Which biaxial strain in the (10-10) plane gives the minimum direct gap we want for YScAl2O6 (P-3m1)

This search looks for the biaxial strain in the (10-10) plane at which the minimum direct gap of YScAl2O6 (P-3m1) hits 4.00 eV to within 0.02 eV, using LDA as implemented in CP2K. Keep in mind that the geometries were taken from an r2SCAN relaxation done beforehand. The setup allows runs at -2.4, -1.2, 0, +1.2 and +2.4 % and at nothing in between.

The first run, at 0 %, gives 4.21 eV. That is too high, and a single run does not tell us which way to go, so we make a second run at -2.4 %. It gives 4.34 eV. The value moved away from the target, so we switch sides and run at +2.4 %. The result is 3.99 eV. This is within the tolerance, and the search is complete after three runs.